# Search over strain along [001] under uniaxial stress for the uniaxial stress of Ba4Mg2In2Si3Ge (Fmm2)

Goal: find the strain along [001] under uniaxial stress at which Ba4Mg2In2Si3Ge (Fmm2) has a uniaxial stress of 0.57 GPa, within 0.07 GPa. We use PET-OMAD-S calculations in UPET. The data set covers -1, -0.5, +0.5 and +1 % and no other settings.

At -0.5 %, the first run gives -0.40 GPa. The last value was too low. It is known that more stretching needs more tensile stress. The next run therefore uses +1 %, and the result is 0.62 GPa. The target is met within the tolerance. The search ends after two runs. An interpolation between the runs gives exactly 0.57 GPa at about +0.926 %.